# Which crystal fits? A target transverse speed of sound among crystals of space group P-6m2 that contain arsenic

There are 9 crystals of space group P-6m2 that contain arsenic to choose from. We look for one with a transverse speed of sound of 2.972 km/s, within 0.050 km/s. The transverse speed of sound is calculated with PBEsol in GPAW, one candidate at a time. Previous calculations provide the mean nearest-neighbour distance for all candidates. They are listed in the following table.

| candidate | mean nearest-neighbour distance (Å) |
|---|---|
| Y4AsPSe3 | 2.785 |
| Y4As2Se3 | 2.800 |
| Na2Be2SbAs | 2.589 |
| NaSn2AsBr2 | 2.933 |
| CsSn2AsBr2 | 3.138 |
| CaLiAs | 2.698 |
| K2Be2SbAs | 2.705 |
| SrLiAs | 2.788 |
| RbSn2AsBr2 | 3.110 |

Earlier data on crystals of space group P-6m2 that contain arsenic help here. In these, the transverse speed of sound is mostly lower where the mean nearest-neighbour distance is larger. This tells us which candidate to try.

The first candidate is RbSn2AsBr2. Its transverse speed of sound comes out as 1.595 km/s. The last result is too low. We therefore try CaLiAs, whose mean nearest-neighbour distance of 2.698 Å is smaller. This gives 2.978 km/s. This is the crystal we were looking for. The search stops here.